**Using biaxial strain in the (0001) plane to steer Ba2LaSbO6 (R-3) toward a chosen mean nearest-neighbour distance**

The aim is to find the biaxial strain in the (0001) plane at which Ba2LaSbO6 (R-3) has a mean nearest-neighbour distance of 2.2339 Å, to within 0.0020 Å. The runs use PBE in the unnamed plane-wave code. Only the settings -2, -1, 0, +1 and +2 % are available, so the search is limited to these values.

We start at 0 % and get 2.2120 Å. The current value is too low. From physics, stretching a crystal usually moves its atoms apart. That points us to +2 %, and the run gives 2.2349 Å. This meets the target of 2.2339 Å within the tolerance. The search is complete.